### Selecting from crystals that contain cadmium by minimum direct gap

Which of 9 crystals that contain cadmium has a minimum direct gap of 0.68 eV, within 0.05 eV? We calculate the minimum direct gap one candidate at a time with GLLB-SC in GPAW. The geometries used here come from earlier relaxations with r2SCAN. The mean atomic mass is already known for each candidate and is listed below.

```
candidate	mean atomic mass (u)
ZnCdSe2 (Pmc2_1)	83.9
Ba2CdSe2F2 (P-4m2)	83.3
Zn2BeCdTe2Se2 (Cmm2)	83.2
CdSe (zinc blende)	95.7
Y2CdS4 (spinel)	59.8
Cd2HgC3N6 (C2/m)	45.5
Ga2CdSe4 (I-4)	81.1
CdS (zinc blende)	72.2
Cd6Te3Se2S (P3m1)	103.9
```

Among crystals that contain cadmium, a higher mean atomic mass has mostly gone with a smaller minimum direct gap in earlier results. We use this to pick candidates. The first result, for Ba2CdSe2F2, is 3.53 eV. The result is above the target. Next is CdSe, with a higher mean atomic mass of 95.7 u, giving 1.38 eV. By a linear estimate the target lies at a mean atomic mass of about 99.7 u. Cd6Te3Se2S (103.9 u) is the nearest candidate left and gives 0.67 eV. This crystal fits the search, and no further candidates need to be checked.